# Controlling the electron affinity of AlN (wurtzite) through the thickness of a film with (11-20) faces

Which thickness of a film with (11-20) faces brings the electron affinity of AlN (wurtzite) to 3.036 eV, within 0.020 eV, was established by successive HSE06@PBE calculations with GPAW. The crystal structures used in these calculations had previously been relaxed with PBE. Only the settings 4.7, 6.3, 7.8 and 9.4 Å can be examined, as the runs are restricted to these values.

At 7.8 Å, the initial run yields 2.623 eV. The value is too low, but the direction of the required change is not yet known. A calculation at 9.4 Å gives 2.535 eV. The value moved away from the target, and the search therefore turns to 6.3 Å, on the opposite side, yielding 2.737 eV. A further step in the same direction, to 4.7 Å, yields 3.024 eV. This lies within the tolerance, and the search ended there.